The task is to find, among 9 crystals that contain aluminium, a crystal whose Debye temperature lies within 7.0 K of 373.8 K. Candidates are calculated one after the other with PET-OMat-S in UPET. Earlier calculations give the following mean nearest-neighbour distance for each of the candidates.

```
candidate	structure	mean nearest-neighbour distance (Å)
La3Al	Cu3Au type	3.52
Al2Co	antifluorite	2.45
Sc3AlC	Pm-3m	2.44
Mn2Al4NiAg	Pmmm	2.59
Al5SbAs3P	R3m	2.47
Al4Cu2AsPSe4	C222	2.41
ZnAl4Pd	I422	2.63
Ti2AlAg	P4/mmm	2.81
Al2Ga2Sb3As	Fmm2	2.58
```

Since earlier results for crystals that contain aluminium show that those with a larger mean nearest-neighbour distance mostly have a lower Debye temperature, the mean nearest-neighbour distance of each candidate offered a guide to where its Debye temperature would lie. The search starts with Al2Co, which gives a Debye temperature of 442.3 K. With the value too high, a candidate with a larger mean nearest-neighbour distance follows. ZnAl4Pd, whose mean nearest-neighbour distance is 2.63 Å, gives 266.2 K. A straight line through the last two results puts the target at a mean nearest-neighbour distance of about 2.52 Å. Of the candidates left, Al5SbAs3P comes nearest (2.47 Å), and it gives 372.0 K. With this, the search has found the crystal it was looking for after three runs.